Using MEAM in LAMMPS, we look for the thickness of a film with (11-20) faces at which NiPt (R-3m) reaches a mean nearest-neighbour distance of 2.533 Å, allowing a deviation of 0.002 Å. It is worth keeping in mind that the runs are limited to a fixed set of settings, namely 4, 5.4, 6.7 and 8 Å.

The search begins at 5.4 Å, where the value is 2.495 Å.

This value lies below the target. One run alone does not tell us in which direction to go, so we try 8 Å next and obtain 2.533 Å. This is within the tolerance of the target, so the search ends here.